At which strain along [010] under uniaxial stress does the volume per atom of HfO2 (P2_1/c) reach 11.81 Å³, within 0.01 Å³? We answer this with calculations using PBE in Quantum ESPRESSO. The available settings are -2, -1, 0, +1 and +2 %. Values between them cannot be run.

At +1 %, the first run gives 11.84 Å³. The next run uses −1 % and gives 11.79 Å³. This choice follows from two facts: the value so far is too high, and stretching a crystal usually gives it more volume. A linear estimate from the last two runs puts the target near −0.2 %. We use the closest available setting, 0 %. It gives 11.81 Å³. No further runs are needed, because this value is within the tolerance. In total, the search took three runs.

The table below lists all runs described above, in the order in which they were made.

| strain (%) | volume per atom (Å³) |
|---|---|
| 1 | 11.84 |
| −1 | 11.79 |
| 0 | 11.81 |